We want the thickness of a film with (100) faces at which the mean nearest-neighbour distance of Hf4CuAu (C2/m) comes to 2.816 Å, give or take 0.002 Å. Calculations with PET-OMAD-S in UPET should tell us. We can run the calculations at 5.7, 11.4, 17.2 and 22.9 Å and at no other settings.

Our first run is at 11.4 Å. It comes out at 2.794 Å. That is too low, and one run does not show which way to move, so the second run goes at 5.7 Å. It gives 2.790 Å.

The step took us further from the target, so next is 17.2 Å, on the opposite side. It comes out at 2.815 Å. Close enough to the target of 2.816 Å, so we are done after three runs.

All of the runs mentioned so far are summarised below, in the sequence in which they were made.

| thickness (Å) | mean nearest-neighbour distance (Å) |
|---|---|
| 11.4 | 2.794 |
| 5.7 | 2.790 |
| 17.2 | 2.815 |